For Sr2RuO4 (I4/mmm), the strain along [100] under uniaxial stress is varied until the maximum atomic spin moment equals 0.17 μB within 0.01 μB. Each run uses PBE in Quantum ESPRESSO. The settings at which a run can be performed are -2, -1, 0, +1 and +2 %, and no intermediate values are available.

The search starts at -2 %, which gives 0.11 μB. The first run used the outermost setting and gave a value that is too low. Only settings on one side remain, so the next run uses -1 %. It gives 0.17 μB. The target is met at -1 %, with 0.17 μB, after two runs.